### Screening of crystals that contain caesium for a chosen effective hole mass

Which of 10 crystals that contain caesium comes to an effective hole mass of 1.45 mₑ, within 0.07 mₑ? Calculations with LDA in PySCF 2.15.1, made one candidate at a time, answer this. The structures used here had previously been relaxed with PBE. Earlier calculations provide the following values of the band gap for the candidates.

```
candidate,band gap (eV)
Cs4Ag2BiSb (Amm2),0.81
Cs3La3Si2Cl4 (Cc),0.58
Cs2K2Ag2BiSb (Pm),0.82
CsKSe3 (Cmc2_1),0.62
Cs3KSe6 (Cm),0.51
CsPbBrCl2 (P4/mmm),1.69
CsPbBr2Cl (P4/mmm),1.70
CsK3Se6 (Cm),0.57
Cs2TeSe2 (Cmc2_1),0.66
Cs3La3Si2Br4 (Cc),0.52
```

Earlier results for crystals that contain caesium show that those with a larger band gap mostly have a smaller effective hole mass, and I used this to guide the choice.

A first calculation for CsPbBr2Cl gave 0.18 mₑ. To bring the value up, I chose Cs4Ag2BiSb, whose band gap is smaller at 0.81 eV. Its result was 1.45 mₑ. That places the crystal within the tolerance, and the search among the candidates ended there.